Using PBE in GPAW 26.7.0, I searched for the thickness of a film with (111) faces at which the electron affinity of SrF2 (fluorite) equals 1.352 eV, within a tolerance of 0.004 eV. As it stands, we can compute results at 6.8, 10.1, 13.5 and 16.9 Å and at no other settings.

The first run, at 13.5 Å, gave 1.364 eV. The result is too high, but a single run cannot indicate the direction. A second run at 6.8 Å gave 1.434 eV. The value moved the wrong way. Going instead to 16.9 Å, on the opposite side, gave 1.350 eV. As this is within the tolerance, no further runs were needed. The search took three runs in total.